Our goal is a crystal with a formation energy of -3.3199 eV/atom, within 0.0900 eV/atom, chosen from 12 crystals of space group C2. The calculations use r2SCAN+D3(BJ) in the unnamed plane-wave code, and we run them for one candidate at a time. Earlier calculations give us the volume per atom of every candidate. These values are collected in the following table.

```
candidate      volume per atom (Å³)
ScPSe2S2                     24.283
Zr3Te2Se2S2                  27.181
ZrHf2Te2Se2S2                27.017
GaPSe2S2                     23.931
MgSi2GeO7                    10.171
HfTiSi3Ge                    15.202
Sc4Se2SO3                    16.531
MgHfSi2O7                    11.333
NbI2O                        27.277
Al2Ga2GeSb2Te                27.532
NbBr2O                       22.957
AlGa2In3As6                  25.148
```

Among crystals of space group C2, a larger volume per atom mostly goes together with a higher formation energy, as earlier results show. This gives us a useful hint for choosing the next candidate. To begin, we calculate Zr3Te2Se2S2 and obtain a formation energy of -1.4915 eV/atom. The result is above the target. Moving to a smaller volume per atom leads to Sc4Se2SO3, whose volume per atom is 16.531 Å³. The calculation gives -2.6939 eV/atom. If we draw a straight line through the last two results, it reaches the target at a volume per atom of roughly 10.986 Å³. The closest remaining candidate is MgHfSi2O7 (11.333 Å³), which gives -3.2825 eV/atom. Because this result is within the tolerance, this crystal is the one we were looking for.